The goal was to identify which of 12 point defects in crystals that contain selenium has a change in volume per atom of 2.95 % to within 0.20 %. For this purpose, the change in volume per atom was calculated with r2SCAN+D3(BJ) in VASP 6.6.1, one candidate after another.

Values of the distance to the site's neighbours for all candidates are available from earlier calculations and are listed below.

```
candidate   crystal structure                      defect  mean distance to neighbours (Å)
TaSnSe2S2                  Pm  Cl-doped, cell of 24 atoms                             2.76
MgZnSe2                   R3m                       25% P                             2.49
Pt4Te3Se5                P3m1                    6.67% Bi                             2.74
Sb2TeSe2                 R-3m  Ge-doped, cell of 35 atoms                             2.88
TaWTe2Se2                P3m1  As-doped, cell of 24 atoms                             2.58
VWSe2S2                  P3m1   N-doped, cell of 24 atoms                             2.00
WMo3Se8                 P-6m2  In-doped, cell of 36 atoms                             2.73
MoSeS                  P6_3mc  Br-doped, cell of 24 atoms                             2.63
Mo4TeSe5S2               P3m1   N-doped, cell of 36 atoms                             2.01
NbW3SeS7                 P3m1                    14.3% Sb                             2.89
Hf3SeS5                  P3m1  As-doped, cell of 36 atoms                             2.64
ZrTiSe4                  P2/m                      25% Bi                             3.00
```

For point defects in crystals that contain selenium, a larger distance to the site's neighbours has mostly been found alongside a larger change in volume per atom in earlier results, which informed the order in which candidates were examined. We began with Pt4Te3Se5 with 6.67% Bi, for which the calculation yields 0.51 %. The value falls short of the target, and we therefore selected ZrTiSe4 with 25% Bi, whose distance to the site's neighbours of 3.00 Å is larger. Its calculation gives 5.27 %. A straight line through the last two results puts the target at a distance to the site's neighbours of about 2.87 Å. Of the candidates left, Ge-doped Sb2TeSe2 comes nearest, with 2.88 Å. It gives -2.03 %. A straight line through the last two results puts the target at a distance to the site's neighbours of about 2.96 Å. Of those left, NbW3SeS7 with 14.3% Sb comes nearest (2.89 Å), and it gives 2.92 %. Its value matches the target of 2.95 % within the tolerance, so this is the crystal that was sought.